One at a time, 11 films that contain oxygen are calculated with LDA in SIESTA until one gives an electron affinity of 2.37 eV within 0.07 eV. Geometry relaxation had been carried out with PBE before these calculations.

Earlier calculations give the band gap of each candidate, as listed below.

| candidate | crystal structure | film | band gap (eV) |
|---|---|---|---|
| MgCO3(110) | Pnma | 4.7 Å | 3.9 |
| Li2AlGaO4(010) | C2/m | 5.8 Å | 3.1 |
| Al4SiO8(001) | C2/m | 14.8 Å | 2.4 |
| HfAl2PbO6(11-20) | P-3m1 | 3.5 Å | 2.7 |
| LiNbO3(11-20) | R3c | 10.4 Å | 3.0 |
| HfCdO3(001) | C2/m | 14.1 Å | 2.5 |
| In2Ge2O7(110) | C2/m | 15.9 Å | 1.2 |
| Mg3ZnO4(100) | I4/mmm | 6.4 Å | 2.5 |
| HfWO4(100) | Pmn2_1 | 6.1 Å | 0.2 |
| YClO(100) | P4/nmm | 3.9 Å | 5.0 |
| ZrSO(001) | P2_13 | 8.6 Å | 1.9 |

Earlier results for films that contain oxygen indicate that those with a larger band gap mostly have a smaller electron affinity, which is used to guide the search.

For Al4SiO8(001), the first candidate, the calculated electron affinity is 4.45 eV. Since the value is too high, YClO(100) is tried next, having a larger band gap of 5.0 eV. It yields 2.34 eV. This identifies the crystal sought, which concludes the search.